We have 10 crystals that contain gallium and want one whose volume per atom is 32.17 Å³, give or take 0.50 Å³. The volume per atom is calculated with VASP at the PBE level, one crystal at a time.

The table below lists the mean atomic mass of each candidate, which is already known.

| candidate | structure | mean atomic mass (u) |
|---|---|---|
| AlGa2InB4P8 | C2 | 35.77 |
| Ga3InP4 | Cm | 55.99 |
| GaAg3S2 | P6/mmm | 76.24 |
| CrGaO4 | Cmmm | 30.95 |
| Ga3Cl2 | P-3m1 | 56.01 |
| Ga2BAs3 | Cmc2_1 | 62.50 |
| GaInP2 | P-4m2 | 61.62 |
| Ga4P3N | Amm2 | 48.23 |
| ZnGa2O2 | P6/mmm | 47.36 |
| Ga2GeO2 | P-3m1 | 48.81 |

Earlier results for crystals that contain gallium show that those with a higher mean atomic mass mostly have a larger volume per atom. We use this to guide our choice. We begin with Ga2GeO2, which gives a volume per atom of 13.95 Å³. That is too low, so we pick a crystal with a higher mean atomic mass: GaAg3S2, whose mean atomic mass is 76.24 u. It gives 32.45 Å³. This is close enough, so this crystal is our answer after two runs.